Which of 13 crystals that contain bismuth has a volume per atom of 26.3 Å³, within 0.6 Å³? To find out, we run LDA calculations in SIESTA, one candidate per run. Here is the mean atomic mass of each candidate, which is already known:

| candidate | structure | mean atomic mass (u) |
|---|---|---|
| In2BiSb | P4mm | 140.1 |
| InBi2SbSe6 | R3m | 112.8 |
| GeBi2Te4 | R3m | 143.0 |
| CuBiH4 | Cmmm | 46.1 |
| Li2BiSbTe4 | Pmma | 106.9 |
| Mg10GeBi | C2 | 43.7 |
| Ga4BiSbAsP | Cm | 89.4 |
| Bi3Sb5 | R3m | 154.5 |
| Sr2TaBiO6 | Pmm2 | 66.1 |
| NbBiTe4 | P-6m2 | 135.4 |
| ScNiBi | half-Heusler | 104.2 |
| VBiC2 | R3m | 71.0 |
| AgBiNCl | R3m | 91.6 |

Going by earlier results for crystals that contain bismuth, those whose mean atomic mass is higher mostly have a volume per atom that is larger. That steers the next pick. The first candidate is ScNiBi, and it gives 19.0 Å³. Below the target. Next is GeBi2Te4, whose mean atomic mass is higher at 143.0 u, giving 31.3 Å³. Taking a straight line through the last two results, the target lands at a mean atomic mass near 127.2 u, so we try NbBiTe4, at 135.4 u, and get 28.3 Å³. The value is too high. A crystal with a lower mean atomic mass is taken next, InBi2SbSe6 (112.8 u), and gives 26.6 Å³. So this is the crystal we were looking for.